Which biaxial strain in the (110) plane brings the minimum direct gap of NaSbO2 (P4mm) to 1.295 eV, give or take 0.005 eV? The answer comes from AM05 calculations in Elk 10.4.9. Before these calculations, the crystal structures had been relaxed with PBEsol. Results are available for -2, -1, 0, +1 and +2 %, and nowhere in between.

The search opens with a run at 0 %, which gives 1.367 eV. This is too high, and one run does not show which way to go, so a second run follows at −1 %. It gives 1.330 eV. The last two runs, joined by a straight line, point to about −1.9 %. The nearest setting available is −2 %, and it gives 1.296 eV. This is within the tolerance, so the search ends here.

In the order in which they were made, the runs described above are as follows.

```json
[
  {"strain (%)": 0, "minimum direct gap (eV)": 1.367},
  {"strain (%)": -1, "minimum direct gap (eV)": 1.330},
  {"strain (%)": -2, "minimum direct gap (eV)": 1.296}
]
```